**Biaxial strain in its plane as a handle on the mean nearest-neighbour distance of MoS2 (single layer)**

The goal is a mean nearest-neighbour distance of 2.3952 Å, within 0.0010 Å, for MoS2 (single layer). The setting to adjust is the biaxial strain in its plane, and each run uses PBEsol in Quantum ESPRESSO. The settings that can be run are -1.6, -0.8, 0, +0.8 and +1.6 %, and nothing in between.

Starting at 0 %, the result is 2.3897 Å. So far the result is too low, and it is known that stretching a crystal usually moves its atoms apart. The search therefore continues with +1.6 % and obtains 2.4008 Å. Taking a straight line through the last two points, the target falls at about +0.79 %. Running at the nearest setting, +0.8 %, gives 2.3952 Å. That is close enough to 2.3952 Å to lie within the tolerance, so the search stops after three runs.